## Lattice parameter a of AlH3 (R-3c) as a function of pressure

AlH3 (R-3c): the pressure that gives a lattice parameter a of 4.2726 Å within 0.0200 Å is sought. Each run uses LDA in GPAW. We can compute at 0, 5, 10, 15 and 20 GPa, and at no setting in between.

The starting run, at 15 GPa, yields 3.9388 Å. Current result: too low. Because pressure usually shortens the lattice parameters, 5 GPa is the setting to try next. The run gives 4.1128 Å. Straight-line estimate: -4.2 GPa. Next run at 0 GPa, the nearest available, returns 4.2658 Å. This result is close enough to 4.2726 Å, and the search ends.